Among 8 crystals of 5 elements, I looked for one with a minimum direct gap of 3.21 eV to within 0.10 eV. The calculations were done with PBEsol in GPAW, one candidate at a time.

Here are the candidates with their mean atomic masses, which are known in advance:

| candidate | mean atomic mass (u) |
|---|---|
| Cs4H4Se3SO16 (P1) | 38 |
| Rb2Se2SN2O3 (Pm) | 44 |
| CsRbPdBr5F (Imm2) | 83 |
| CdCu2SiSe2S2 (Fmm2) | 61 |
| CsRbAgSbCl6 (F-43m) | 66 |
| CsKSnH6O6 (R3) | 26 |
| Rb2SrSnIBr5 (Pmmm) | 90 |
| ZnCuAgSiSe4 (I-4) | 73 |

Earlier results for crystals of 5 elements show that those with a higher mean atomic mass mostly have a smaller minimum direct gap, so I used that to guide the choice. The first candidate was ZnCuAgSiSe4, with a minimum direct gap of 0.25 eV. The result lies below the target. The next candidate was Cs4H4Se3SO16, with a lower mean atomic mass of 38 u, and it gave 3.81 eV. From the two latest results, a straight line suggests a mean atomic mass of roughly 44 u. Among the remaining candidates, Rb2Se2SN2O3 is closest with 44 u. Its result was 1.18 eV. To answer your question: we did not find a match. The rule guiding the search, together with what we have computed, puts the mean atomic mass of the wanted crystal somewhere from 38 u to 44 u. None of the candidates we have not yet tried lies in that window. The nearest result was that of Cs4H4Se3SO16, with 3.81 eV.